The question here is which share of S replaced by Se brings the lattice parameter a of MoS2 (single layer) to 3.2205 Å within 0.0070 Å, and we address it with LDA in GPAW 26.7.0. Because the runs could be performed only at 0, 25, 50, 75 and 100 %, the search for the wanted value is restricted to these settings.

We begin at 100 %, which yields 3.2406 Å. With the first run at a limit of the range and its value too high, the search could move in one direction only. It turned next to 50 %, and the result was 3.1748 Å.

Drawing a straight line through the last two results places the target near 85 %. The run at 75 %, the nearest possible setting, gives 3.2079 Å. Neither 75 % nor 100 % meets the target within the tolerance, even though these neighbouring settings give results on either side of 3.2205 Å. The smaller deviation belongs to 75 %, which gives 3.2079 Å, while a straight line between the two results reaches the target near 85 %.